**Finding a crystal with a target formation energy among crystals of space group Pmm2 that contain carbon**

The aim is to find, among 12 crystals of space group Pmm2 that contain carbon, one with a formation energy of 0.16 eV/atom to within 0.03 eV/atom. I compute the formation energy for one candidate at a time using PBE in VASP. I start from the volume per atom values of the candidates, known from earlier calculations and collected in the following table.

| candidate | volume per atom (Å³) |
|---|---|
| Hf2SiC | 16.30 |
| TaSiSnC | 17.06 |
| Si5Ge2SnC4 | 14.52 |
| NbW2MoC4 | 10.76 |
| HfSiSnC | 18.51 |
| Na3LiC4 | 16.71 |
| NbGeSnC | 20.73 |
| HfSi5Ge2C4 | 14.44 |
| Ti2ZnCdSe2C2 | 18.93 |
| SiSnPbC | 23.70 |
| TiGeSnC | 19.69 |
| SiPb2C | 24.44 |

I guide the selection by a trend seen in earlier results for crystals of space group Pmm2 that contain carbon: a larger volume per atom mostly comes with a higher formation energy. I start with TaSiSnC, whose formation energy comes out as 0.54 eV/atom. The value lies above the target, so I select NbW2MoC4, with a smaller volume per atom of 10.76 Å³. I find −0.20 eV/atom. From a linear estimate based on the last two results, I expect the target near a volume per atom of 13.82 Å³. The nearest remaining candidate is HfSi5Ge2C4, at 14.44 Å³, which yields 0.14 eV/atom. I therefore take this crystal as the one I was looking for, since its result meets the target within the tolerance. In total I made three runs.